My aim was a crystal with a maximum zone-centre phonon frequency without LO shift of 513.44 cm⁻¹, within 6.00 cm⁻¹, chosen from 9 crystals that contain yttrium. I calculated each candidate's maximum zone-centre phonon frequency without LO shift in turn with PET-OMAD-S+D3(BJ) in UPET.

Earlier calculations already give the bulk modulus of each candidate, and I have collected them in the table below.

```
candidate,structure,bulk modulus (GPa)
YInN2,I4_1/amd,169.7
YSc3InN5,Cm,191.6
YSc5GaN7,Cm,197.0
Y3Sc2InN6,P-3m1,183.8
YBi2SbS6,Cm,43.3
Y2ScGaN4,P2/m,178.8
Y2ScGaN4,R-3m,188.1
YSc2GaN4,Cmmm,201.4
YSc6N7,R-3m,198.7
```

Earlier results for crystals that contain yttrium show that those with a higher bulk modulus mostly have a higher maximum zone-centre phonon frequency without LO shift, and I used this to guide my choice. First up is YSc2GaN4, with a maximum zone-centre phonon frequency without LO shift of 644.87 cm⁻¹. The result is above the target, so I picked YInN2, whose bulk modulus is lower at 169.7 GPa. It gives 511.82 cm⁻¹. So this is the crystal the search was meant to find.